Finding the pressure that gives AlAgS2 (I-42d) a chosen band gap

We want to find the pressure at which AlAgS2 (I-42d) has a band gap of 3.26 eV, within 0.01 eV. To find it, we use calculations with HSE06, carried out in VASP 6.6.1. Calculations are available only at the following settings: 0, 1, 2 and 3 GPa.

We start at 1 GPa and obtain 3.22 eV. This lies below the target. To learn which way the value moves, we add a run at 3 GPa, and it gives 3.31 eV.

From a straight line through the two most recent results, the target lies at about 1.9 GPa. So the next run is at 2 GPa, the nearest available setting. It gives 3.27 eV. So the answer is 2 GPa, where the value is 3.27 eV. The search needed three runs.